Using PET-OMat-S in UPET 0.3.1, we calculate the shear modulus of 13 crystals that contain niobium, one at a time, until we find one at 90 GPa within 4 GPa. Earlier calculations give us a starting point: the formation energy of each candidate, shown in the table below.

```
candidate	structure	formation energy (eV/atom)
Nb3W4	Cm	-0.034
Ta2NbN3	Pmm2	-1.143
Ta5NbW6	Cm	-0.064
Li4LaNbN4	P2/m	-0.858
ZrHfNbN3	Imm2	-1.550
Ti6TaNbSi8	Fmmm	-0.472
TaNb3Sb2As2	Cm	-0.353
NbW2MoSi8	Cmmm	-0.400
ZrNb3C2N2	P3m1	-0.910
NbVN	P3m1	-0.831
Nb3V3Fe2	R3m	-0.014
Hf2Nb2N3	R3m	-1.098
TaNbC2	Pmm2	-0.186
```

Earlier results show that, for crystals that contain niobium, the shear modulus is mostly lower where the formation energy is higher. This is the rule we use to pick candidates. Our first calculation is for Ti6TaNbSi8, with a result of 53 GPa. We are too low, which points to a crystal with a lower formation energy. With -0.910 eV/atom, ZrNb3C2N2 fits, and it gives 134 GPa. Drawing a straight line through the last two results, we expect the target near a formation energy of -0.672 eV/atom. The closest remaining candidate is NbVN, at -0.831 eV/atom, which gives 88 GPa. This is the crystal that meets the target, found after three runs.